Picking out a crystal of wanted volume per atom from crystals that contain tin

Among 13 crystals that contain tin, we look for a volume per atom of 14.00 Å³ within 0.60 Å³. Candidates are run one after another with r2SCAN in VASP.

Known values of mean atomic mass for all candidates:

<table>
<tr><th>candidate</th><th>mean atomic mass (u)</th></tr>
<tr><td>Si2Sn2C (R3m)</td><td>61.1</td></tr>
<tr><td>InCuSnBi (P3m1)</td><td>126.5</td></tr>
<tr><td>CuSn2Pb2 (Ccc2)</td><td>143.1</td></tr>
<tr><td>TiGe2SnO6 (Fm-3m)</td><td>40.8</td></tr>
<tr><td>Cs2SnAs2 (Ibam)</td><td>106.9</td></tr>
<tr><td>WSnTeSe3 (C2/m)</td><td>111.2</td></tr>
<tr><td>Sr2TiSnO6 (I4/m)</td><td>43.8</td></tr>
<tr><td>Ba3Zr2SnO9 (Cmmm)</td><td>57.1</td></tr>
<tr><td>HgSnSe (Cmme)</td><td>132.8</td></tr>
<tr><td>IrSn (NiAs type)</td><td>155.5</td></tr>
<tr><td>Ni2CuSn (Heusler)</td><td>74.9</td></tr>
<tr><td>SnPb3S4 (Pm-3m)</td><td>108.6</td></tr>
<tr><td>Si2GeSn2 (R3m)</td><td>73.2</td></tr>
</table>

The choice is guided by earlier results for crystals that contain tin: where the mean atomic mass is higher, the volume per atom is mostly larger as well.

A first run on WSnTeSe3 yields 28.29 Å³. Above target, so we choose a lower mean atomic mass. TiGe2SnO6 (40.8 u) gives 12.21 Å³. A straight line through the last two results puts the target at a mean atomic mass of about 48.6 u. Of the candidates left, Sr2TiSnO6 comes nearest with 43.8 u, and it gives 12.63 Å³. The value lies below the target. Next is Ba3Zr2SnO9, whose mean atomic mass of 57.1 u is higher, and it gives 14.63 Å³. A mean atomic mass between 43.8 u and 57.1 u is what the results so far and the search rule ask for. None of the untried candidates has one, so the search closes without a hit. The nearest value was 14.63 Å³, for Ba3Zr2SnO9.